This search looks for the pressure that gives LuNbO4 (P-4m2) a minimum direct gap of 1.838 eV, within 0.005 eV. All runs use PBEsol in GPAW. Relaxation of the structures preceded these runs and used PBE. Calculations can be done for 0, 5, 10, 15 and 20 GPa and for no other settings.

Starting point: 0 GPa. Result: 1.913 eV. An extreme setting was used for the first run. The value it gave was too high. The search can only move one way from there. 10 GPa came next. It gave 1.868 eV. By a straight line through the last two results, the target lies near 16.7 GPa. 15 GPa is the closest setting available. It yields 1.839 eV. The value is within the tolerance. The target was 1.838 eV. Runs made: three runs.